The task is to find the share of Si replaced by Ge for which the static permittivity of SiC (zinc blende) equals 10.83, allowing 0.04. Runs are done with PBE in VASP. Calculations are limited to the settings 0, 25, 50, 75 and 100 %.

Starting at 0 % gives 10.35. A value below the target at the end of the range leaves only one direction open. The run with 50 % comes next and gives 10.81. Inside the tolerance, so search finished. Total: two runs.